This section records a search for the biaxial strain in the (001) plane at which the in-plane stress of Pb5Te2Se3 (C2/m) equals 0.518 GPa to within 0.090 GPa. All runs used PBEsol in VASP. Only the settings -1, -0.5, +0.5 and +1 % are open to calculation here.

I started at −0.5 %, which gives −0.476 GPa. The current value is too low. From physics, more stretching needs more tensile stress. The next setting is therefore +1 %, and there the value is 0.905 GPa. Drawing a straight line through the last two points puts the target at about +0.58 %. At +0.5 %, the closest available setting, the result is 0.460 GPa. This is within the tolerance, so I ended the search here.